At which pressure does the density of Zr2SiC (Pmmn) reach 5.871 g/cm³, within 0.008 g/cm³? PBE calculations in GPAW are used to find out. Calculations are available only at 0, 1.5, 3 and 4.5 GPa.

A first calculation at 0 GPa returns 5.702 g/cm³. Because pressure raises the density, a value that is too low points to 1.5 GPa as the next setting. That run gives 5.761 g/cm³. By a linear estimate, the target lies at about 4.3 GPa. The next run uses 4.5 GPa, the nearest available, and gives 5.872 g/cm³. This is within the tolerance, so the search ends after three runs.